Among 10 point defects in crystals that contain oxygen, one with a change in volume per atom of -3.003 % within 0.200 % is sought. Candidates are calculated one after another using HSE06 in the unnamed code.

Each candidate's distance to the site's neighbours has been determined in earlier calculations. The values are as follows.

```json
[
  {"candidate": "Ga2O3", "crystal structure": "C2/m", "defect": "Cu-doped, cell of 30 atoms", "mean distance to neighbours (Å)": 1.8612},
  {"candidate": "Al2O3", "crystal structure": "R-3c", "defect": "Nb-doped, cell of 70 atoms", "mean distance to neighbours (Å)": 2.0904},
  {"candidate": "Li7TaO6", "crystal structure": "R3", "defect": "Zn-doped, cell of 28 atoms", "mean distance to neighbours (Å)": 2.1576},
  {"candidate": "RuO2", "crystal structure": "P4_2/mnm", "defect": "C-doped, cell of 24 atoms", "mean distance to neighbours (Å)": 1.8893},
  {"candidate": "CaSnO3", "crystal structure": "R-3", "defect": "Ga-doped, cell of 40 atoms", "mean distance to neighbours (Å)": 2.0327},
  {"candidate": "ZrSiO4", "crystal structure": "I4_1/a", "defect": "As-doped, cell of 24 atoms", "mean distance to neighbours (Å)": 2.2444},
  {"candidate": "Sc2Ge2O7", "crystal structure": "C2/m", "defect": "B-doped, cell of 33 atoms", "mean distance to neighbours (Å)": 1.4956},
  {"candidate": "CaTa4O11", "crystal structure": "P6_322", "defect": "V-doped, cell of 32 atoms", "mean distance to neighbours (Å)": 1.9168},
  {"candidate": "MgMoO4", "crystal structure": "C2/m", "defect": "W-doped, cell of 24 atoms", "mean distance to neighbours (Å)": 1.7702},
  {"candidate": "Ba2In2O5", "crystal structure": "Ima2", "defect": "Se-doped, cell of 36 atoms", "mean distance to neighbours (Å)": 2.5180}
]
```

Earlier calculations on point defects in crystals that contain oxygen indicate that distance to the site's neighbours and change in volume per atom mostly rise together: a larger distance to the site's neighbours usually accompanies a larger change in volume per atom. The candidates are chosen accordingly.

1. The search begins with Zn-doped Li7TaO6, whose change in volume per atom comes out as 4.907 %.
2. A result above the target calls for a crystal with a smaller distance to the site's neighbours. The next candidate, B-doped Sc2Ge2O7 (1.4956 Å), gives -3.062 %.

This crystal thus meets the target of -3.003 % within the tolerance and ends the search after two runs.